For WMoTeO9 (P3m1), the aim is to find the shear strain between [0001] and [1-100] at which the band gap comes to 1.460 eV, within 0.005 eV, using PBEsol calculations in Quantum ESPRESSO. Only the settings 0, +1.5, +3 and +4.5 % were available for the runs.

The first run, at 0 %, gives 1.360 eV.
Because the opening run already used the outermost setting and came out too low, the search could move in one direction only. The next run used +1.5 %, with the result 1.393 eV.
From a straight line through the last two points, about +4.5 % should reach the target. Running at the nearest setting, +4.5 %, gives 1.462 eV.
With this value inside the tolerance, the search is complete after three runs.